# Determination of the biaxial strain in the (0001) plane at which TiNbCrN3 (P3m1) attains a given density

The question to be answered is at which biaxial strain in the (0001) plane the density of TiNbCrN3 (P3m1) reaches 7.11 g/cm³, within 0.01 g/cm³. It is answered by calculations with PBEsol in VASP 6.6.1. Calculations can be carried out at the following settings only: -3, -2, -1 and 0 %.

A starting value of 6.97 g/cm³ is obtained at −1 %. The next setting is fixed by the observation that stretching a crystal usually lowers its density. As the present value is too low, the run is made at −2 %. It gives 7.04 g/cm³. If the last two points are joined by a straight line, the target is met at roughly −3.0 %. At −3 %, the nearest setting that can be used, the result is 7.11 g/cm³. The target of 7.11 g/cm³ is thus met within the tolerance, and the search is complete after three runs.